How the share of Zr replaced by Al sets the density of states near the Fermi level of ZrRu (CsCl type)

The aim here is to find the share of Zr replaced by Al at which ZrRu (CsCl type) has a density of states near the Fermi level of 0.73 states/eV per atom, to within 0.02 states/eV per atom, using PBEsol in GPAW. Runs are only possible at the following settings: 0, 33.3, 66.7 and 100 %.

Our first run is at 33.3 % and gives 0.38 states/eV per atom. The value is below the target. One run alone cannot tell us the direction, so we try 100 % next and obtain 0.73 states/eV per atom. That is within the tolerance, so the search stops here.